We want to know at which pressure the lattice parameter c of Ti4Co7Si3Ge3 (R3m) comes to 6.4544 Å, give or take 0.0080 Å. The calculations were done with r2SCAN in VASP 6.6.1. I should say that runs are possible at 0, 2, 4 and 8 GPa and at nothing in between.

At 4 GPa, the first calculation gave 6.4759 Å.

Up to now the value is too high. It is known that pressure usually shortens the lattice parameters. Following that, the search moves on to 8 GPa, where the result is 6.4374 Å.

The search ends without a setting that meets the tolerance. The target of 6.4544 Å falls between the results for 4 GPa and 8 GPa, which are neighbours among the available settings, yet neither is close enough. The nearer one is 8 GPa, with 6.4374 Å, and a straight line between the two results reaches the target at about 6.2 GPa.